At what strain along [001] under uniaxial stress does the volume per atom of NbCu3S4 (P-43m) reach 20.205 Å³, within 0.020 Å³? Calculations with PBEsol in GPAW 26.7.0 were used to find out. Bear in mind that we can only look at -1, 0, +1 and +2 %, since those are the settings for which runs can be done here.

The search begins at 0 %, which gives 20.066 Å³. The value so far is too low. Since stretching a crystal usually gives it more volume, the next setting to try is +1 %, which gives 20.218 Å³. This is within the tolerance of the target, so the search stops here after two runs. By interpolation between the runs, the value would equal 20.205 Å³ at roughly +0.91 %.